Task: find the share of Si replaced by C at which Si (P4_32_12) has a volume per atom of 6.71 Å³, give or take 0.40 Å³. Each run uses PBE in VASP 6.6.1. Runs are only possible at 0, 33.3, 58.3, 75 and 100 %.

The first run is at 58.3 %. It gives 9.35 Å³. That is too high. A second point is needed to see the trend. At 0 % the value is 18.33 Å³. On a straight line through the last two results, the target lies at about 75 %. At 75 %, the nearest available setting, we get 7.73 Å³. Right direction, too small a step. The next run is at 100 %, further on, and gives 5.65 Å³. The search ends without a match. Results for the neighbouring settings 75 % and 100 % bracket 6.71 Å³, but neither is close enough. We keep 75 %, which gives 7.73 Å³. A straight line between them meets the target near 87 %.